This entry records a search among 10 crystals that contain lithium for a maximum zone-centre phonon frequency without LO shift of 709.7 cm⁻¹, within 20.0 cm⁻¹. I run PBE+D3(BJ) in Quantum ESPRESSO for one candidate at a time.

The candidates and their mean atomic masses, which are already known:

| candidate | mean atomic mass (u) |
|---|---|
| LiHO (P4/nmm) | 7.98 |
| LiAlBr4 (Cmmm) | 58.92 |
| LiInO2 (P4/nmm) | 38.44 |
| LiAlO2 (R-3m) | 16.48 |
| LiHg (CsCl type) | 103.77 |
| LiCuBr2 (P-4m2) | 57.57 |
| Li2S (antifluorite) | 15.31 |
| LiAsNF (R3m) | 28.72 |
| Li2MgO2 (P-3m1) | 14.04 |
| LiInBr4 (Cmmm) | 73.56 |

For crystals that contain lithium, earlier results suggest that the maximum zone-centre phonon frequency without LO shift is mostly lower when the mean atomic mass is higher. I pick the next candidate with this in mind.

The first run, on LiHO, gives 3768.5 cm⁻¹. To bring the value down I go to a higher mean atomic mass: LiHg at 103.77 u gives 285.4 cm⁻¹. The result is too low. Next is LiAlBr4, whose mean atomic mass is lower at 58.92 u, and it gives 354.4 cm⁻¹. To bring the value up I go to a lower mean atomic mass: LiCuBr2 at 57.57 u gives 337.7 cm⁻¹. The rule of thumb fails for LiCuBr2: the result moved away from the target. Clearly the mean atomic mass is not all that matters. I keep searching. To bring the value up I go to a lower mean atomic mass: LiInO2 at 38.44 u gives 704.6 cm⁻¹. The result is close enough to 709.7 cm⁻¹, which makes this the crystal I was after.